The aim is to find the share of Te replaced by Sb at which ReMo3Te8 (Pmm2) has a density of states near the Fermi level of 0.335 states/eV per atom, to within 0.030 states/eV per atom. Calculations use r2SCAN in the unnamed plane-wave code. Before these calculations, all structures had been relaxed with r2SCAN+rVV10. The available settings are 0, 3.12, 6.25 and 12.5 %. No other settings can be run.

We start at 6.25 %. The result is 0.394 states/eV per atom. Too high. A second run at 12.5 % is needed to see the trend. It gives 0.460 states/eV per atom. A straight line through the last two runs reaches the target at about 0.7 %. The nearest available setting is 0 %. It gives 0.218 states/eV per atom. Next is 3.12 %, which lies between 0 % and 6.25 %, where the target is bracketed. It gives 0.259 states/eV per atom. Between 3.12 % and 6.25 % there is no further setting to try. Their results enclose 0.335 states/eV per atom, yet neither is within the tolerance. The closer one is 6.25 %, at 0.394 states/eV per atom. A linear estimate places the target near 4.9 %.